We calculate the density of states near the Fermi level of 10 films that contain titanium one by one with PBE in the unnamed plane-wave code until one reaches 0.78 states/eV per atom within 0.04 states/eV per atom.

Previous calculations already determine the mean nearest-neighbour distance for every candidate, which the table summarises.

| candidate | crystal structure | film | mean nearest-neighbour distance (Å) |
|---|---|---|---|
| Ti3Au(111) | Cu3Au type | 7.0 Å | 2.849 |
| TiNb3O8(010) | Cmmm | 3.5 Å | 1.958 |
| TiNbAl2Ru4(10-10) | R-3m | 5.0 Å | 2.500 |
| Ti2AlGa(110) | Pmmm | 4.6 Å | 2.748 |
| Ti2AlPt(110) | – | 8 Å, Pt at the surface | 2.687 |
| TiAl3(100) | I4/mmm | 5.8 Å | 2.757 |
| TiMo(010) | Cmmm | 11.7 Å | 2.680 |
| TiAl(110) | P4/mmm | 16.0 Å | 2.804 |
| TiCu2W(001) | – | 12 Å, W at the surface | 2.602 |
| Ti2AlN(11-20) | P6_3/mmc | 6.0 Å | 2.182 |

Among films that contain titanium, a larger mean nearest-neighbour distance mostly goes with a higher density of states near the Fermi level, according to earlier results. The search uses this to pick the next candidate.

1. The search starts at Ti2AlPt(110), whose density of states near the Fermi level is 1.13 states/eV per atom.
2. To bring the result down, we take a crystal with a smaller mean nearest-neighbour distance, namely TiCu2W(001) at 2.602 Å. Its result is 0.92 states/eV per atom.
3. A straight line through the last two results puts the target at a mean nearest-neighbour distance of about 2.545 Å. Of the remaining candidates, TiNbAl2Ru4(10-10) comes closest, with 2.500 Å, and gives 0.79 states/eV per atom.

With this value within the tolerance, the search has found its crystal after three runs.